Using VASP 6.6.1 at the r2SCAN+D3(BJ)+SOC level, I search for the pressure that brings the band gap of O (C2/m) to 1.565 eV, with a tolerance of 0.060 eV. The geometries come from an earlier relaxation with HSE06+D3, not from the method used for the properties. Only the settings 0, 1.5, 3, 4.5 and 6 GPa could be computed, so the answer has to be chosen from among them.

I start at 0 GPa and obtain 2.511 eV. I began at an extreme of the setting range and obtained a value above the target. That left settings on one side only, and I continued with 3 GPa, which yielded 1.787 eV. Drawing a straight line through the two most recent results, I place the target at about 3.9 GPa. The calculation at 4.5 GPa, the closest setting available, yields 1.577 eV. This matches the target of 1.565 eV within the tolerance, so I stopped the search after three runs.